# On the pressure required for a given lattice parameter c of Sc3InN4 (C2/m)

This section seeks the pressure that brings the lattice parameter c of Sc3InN4 (C2/m) to 5.5746 Å within 0.0030 Å, using a series of SevenNet-l3i5 calculations in SevenNet. The set of settings at which calculations were possible is limited to 0, 1.5, 3, 4.5 and 6 GPa.

A first run is made at 0 GPa, giving 5.5994 Å.
Given that the present result is too high, and given that pressure usually shortens the lattice parameters, the appropriate next setting is 3 GPa. It gives 5.5689 Å.
Between 0 GPa and 3 GPa the value passes through the target. A calculation at 1.5 GPa, inside this range, gives 5.5838 Å.
The search ends without a suitable setting. Although 5.5746 Å lies between the results for 1.5 GPa and 3 GPa, which are adjacent among the available settings, both fall outside the tolerance. Of these, 3 GPa comes closest, giving 5.5689 Å, and a straight line between the two results would reach the target near 2.4 GPa.